**Searching crystals of space group C2/m that contain oxygen for a wanted density**

We looked for a crystal with a density of 6.0 g/cm³, give or take 0.2 g/cm³, among 14 crystals of space group C2/m that contain oxygen. Candidates were calculated one by one with r2SCAN in GPAW 26.7.0.

We already have the mean atomic mass for all candidates, as shown here:

| candidate | mean atomic mass (u) |
|---|---|
| Hf2Al2O7 | 47.5 |
| CuH4Cl2O2 | 18.9 |
| NbO2 | 41.6 |
| Hf2SiGeO8 | 48.8 |
| TiRuBi2O6 | 66.3 |
| Si3GeO8 | 23.7 |
| HfSi3O8 | 32.6 |
| Sr2RuSnO6 | 49.1 |
| TiSi3O8 | 21.7 |
| CoH4Cl2O2 | 18.4 |
| Ge3SnO8 | 38.7 |
| Co3PdPt2O6 | 64.1 |
| ZrSi3O8 | 25.3 |
| Ca2TaBiO6 | 56.6 |

For crystals of space group C2/m that contain oxygen, earlier results point to a rule: a higher mean atomic mass usually means a higher density. That guides the choice of candidates.

First up is Ge3SnO8. Its density comes out at 6.4 g/cm³. Too high. We move to a lower mean atomic mass and try HfSi3O8 (32.6 u), which gives 6.0 g/cm³. That fits, so the search stops with this crystal.